In this exercise, the biaxial strain in the (100) plane is varied until the volume per atom of TiAl2Ni (Pmc2_1) lies within 0.03 Å³ of 14.47 Å³. The volume per atom is calculated with PET-MAD-S 1.6 in UPET. Keep in mind that calculations are possible at 0, +1, +2 and +3 % only.

Starting at +3 %, the result is 14.72 Å³. So far the result is too high, and it is known that stretching a crystal usually gives it more volume. The search therefore continues with +2 % and obtains 14.54 Å³. Right direction, but not far enough yet. A run at +1 % gives 14.39 Å³. The search ends without a match. The settings +1 % and +2 % are next to each other among those available, and 14.47 Å³ falls between their results, but neither result is within the tolerance. The nearest is +2 % at 14.54 Å³, and a linear interpolation puts the target at roughly +1.5 %.